At which pressure does the lattice parameter a of SiGeC (Ima2) reach 2.5743 Å, within 0.0010 Å? This is answered with r2SCAN calculations in VASP. The available settings are 0, 3, 6 and 9 GPa. Runs at other values are not possible.

The first run, at 0 GPa, gives 2.5869 Å.

Current value: too high. Because pressure usually shortens the lattice parameters, the search moves toward 6 GPa. Result: 2.5740 Å.

The result falls within the tolerance. No further runs are needed.